# Matching a target elastic constant C33 within a set of crystals that contain vanadium

This page tracks a search through 9 crystals that contain vanadium for an elastic constant C33 of 343 GPa within 9 GPa, with each candidate calculated separately in the unnamed code at the PBEsol level.

For each candidate, the formation energy is known from earlier work, and the table below summarises it.

| candidate | structure | formation energy (eV/atom) |
|---|---|---|
| V7Ni | I4/mmm | −0.0703 |
| V2Al | I4/mmm | −0.1830 |
| NbVRuC | P-6m2 | −0.3618 |
| NbVMo | I4mm | −0.0668 |
| Hf2VCN2 | P3m1 | −1.3701 |
| V6CN2 | P-31m | −0.9396 |
| V2In | I4/mmm | 0.0151 |
| V3Pd2 | I4/mmm | −0.2203 |
| Ta3VN2 | P3m1 | −0.9397 |

The choice is guided by a pattern seen in earlier results for crystals that contain vanadium: a higher formation energy mostly comes with a lower elastic constant C33.

1. For V6CN2, the first candidate, the calculation yields 463 GPa.
2. Because the result is too high, we choose NbVRuC next, whose formation energy of −0.3618 eV/atom is higher. Its value is 482 GPa.
3. For NbVRuC the result went away from the target despite its formation energy, a reminder that the rule of thumb is only rough. The search continues. Because the result is too high, we choose NbVMo next, whose formation energy of −0.0668 eV/atom is higher. Its value is 337 GPa.

This crystal meets the tolerance, and the search closes after three runs.